### Finding the biaxial strain in the (100) plane that gives Al2In2Sb3As (Pmm2) the wanted in-plane stress

For Al2In2Sb3As (Pmm2), I'm looking for the biaxial strain in the (100) plane that gives an in-plane stress of 1.27 GPa ± 0.20 GPa, using PBEsol in VASP 6.6.1. The settings we could run are -1.6, -0.8, +0.8 and +1.6 %. Nothing in between was computed.

Starting at +1.6 % gives 1.55 GPa.

The value so far is too high. Since more stretching needs more tensile stress, the next run goes to +0.8 %, which gives 0.79 GPa. No setting hits the target. +0.8 % and +1.6 % are neighbours and their results bracket 1.27 GPa, yet both fall outside the tolerance. Best of the two is +1.6 % at 1.55 GPa. Interpolating linearly, the target would be reached near +1.31 %.